The question was which strain along [0001] under uniaxial stress gave GaInO3 (R3c) a volume per atom of 11.62 Å³, within 0.02 Å³. It was answered with calculations using MACE-MPA-0 in MACE. Runs were possible only at the following settings: 0, +1.5, +3 and +4.5 %.

Starting at 0 %, the calculated value was 11.43 Å³.

At this point the result was too low. It is known that stretching a crystal usually gives it more volume. The search therefore moved to +3 %, which gave 11.63 Å³.

With the result within the tolerance around the target of 11.62 Å³, the search was complete after two runs.

An interpolation between the runs placed the exact value of 11.62 Å³ at about +2.85 %.